A search over crystals of space group Pm-3m for a chosen transverse speed of sound

In this exercise we look among 15 crystals of space group Pm-3m for one with a transverse speed of sound of 2.37 km/s, within 0.10 km/s. The transverse speed of sound is calculated for one candidate at a time with HSE06 in the unnamed plane-wave code.

For every candidate the mean nearest-neighbour distance is known from earlier calculations, and the table below summarises these values.

| candidate | mean nearest-neighbour distance (Å) |
|---|---|
| Y3MgN | 2.642 |
| NbV3C4 | 2.108 |
| La3GaO | 2.709 |
| Y3GaO | 2.536 |
| Y3InO | 2.580 |
| HfTa3CN3 | 2.215 |
| HfNb3CN3 | 2.217 |
| TaNb3B4 | 2.292 |
| Al3InSe4 | 2.778 |
| Ti3AlC | 2.245 |
| ZrV3C4 | 2.138 |
| Al8CoNi3 | 2.419 |
| Y3AlO | 2.552 |
| La3YO | 2.813 |
| HfV3C4 | 2.130 |

The choice of candidates is guided by earlier results for crystals of space group Pm-3m, in which a larger mean nearest-neighbour distance mostly comes with a lower transverse speed of sound.

The calculation for TaNb3B4, our first candidate, yields 4.33 km/s.

Since we are above the target, the next candidate should have a larger mean nearest-neighbour distance. We choose La3GaO, whose mean nearest-neighbour distance is 2.709 Å, and get 2.52 km/s.

From the last two results, a linear estimate gives a mean nearest-neighbour distance of roughly 2.744 Å. Among the candidates left, Al3InSe4 is nearest with 2.778 Å. The result is 2.42 km/s.

This is the crystal we wanted, found after three runs.